Finding the biaxial strain in the (001) plane that gives Ag (fcc) a chosen volume per atom

At what biaxial strain in the (001) plane does the volume per atom of Ag (fcc) reach 16.681 Å³, within 0.009 Å³? Calculations with PBEsol in the unnamed code answer this. We may pick from -1.5, -0.75, 0, +0.75 and +1.5 %. No other setting can be run.

We start at 0 %. The result is 16.657 Å³.

Our value is too low. Because stretching a crystal usually gives it more volume, the search moves toward +0.75 %. That run gives 16.701 Å³.

So no available setting works. The neighbours 0 % and +0.75 % bracket 16.681 Å³, but both results fall outside the tolerance. +0.75 % is closest, with 16.701 Å³. A straight line through the two results meets the target at roughly +0.41 %.